Finding the right share of As replaced by P for the density of Al3AgAs2Te2 (P-4m2)

We looked for the share of As replaced by P that brings the density of Al3AgAs2Te2 (P-4m2) to 4.530 g/cm³, with a tolerance of 0.020 g/cm³, using HSE06 in the unnamed code. Our choice was restricted to the settings we could actually run, which were 0, 25, 50, 75 and 100 %.

We started at 50 % and got 4.406 g/cm³. Since this is too low and we do not yet know which way the value changes, we also ran 100 %, which gives 4.167 g/cm³. Drawing a straight line through the last two results puts the target near 24 %, so we ran the closest available setting, 25 %, and got 4.518 g/cm³. This is close enough to 4.530 g/cm³, and we are done after three runs.

For reference, the following table collects every run described above in the order they were done.

| share replaced (%) | density (g/cm³) |
|---|---|
| 50 | 4.406 |
| 100 | 4.167 |
| 25 | 4.518 |